## Which biaxial strain in the (10-10) plane gives Rh2O3 (R-3c) the effective hole mass I want

Goal: an effective hole mass of 2.223 mₑ for Rh2O3 (R-3c), within 0.010 mₑ, by adjusting the biaxial strain in the (10-10) plane. Calculations: PBEsol, VASP 6.6.1. The only settings available for runs are 0, +0.5, +1 and +1.5 %.

The first run, at 0 %, gives 2.100 mₑ. The next run uses +0.5 % and gives 2.186 mₑ. I chose it because the first run, made at the extreme setting, gave a result that was too low, so only settings on one side were left.

Right direction, not far enough yet. Next is +1.5 %, giving 2.303 mₑ. By a straight line through the two latest results the target lies at about +0.82 %. At +1 %, the closest available, I get 2.217 mₑ. +1 % gives 2.217 mₑ, close enough to 2.223 mₑ. Done after four runs.